The goal is a volume per atom of 23.54 Å³ for AlAs (wurtzite), within 0.02 Å³. We look for the biaxial strain in the (0001) plane that gives it. The runs use CHGNet 0.3.0 in the chgnet package. The catch is that runs exist for 0, +1, +2 and +3 % and for nothing in between.

The first run is at +3 %. It gives 24.03 Å³. The value came out too high. What we know is that stretching a crystal usually gives it more volume. So +1 % is the sensible next step. It gives 23.71 Å³.

From a straight line through the last two runs, the target sits at roughly -0.1 %. Running at 0 %, the closest option, gives 23.55 Å³. That is close enough to the target. The search took three runs.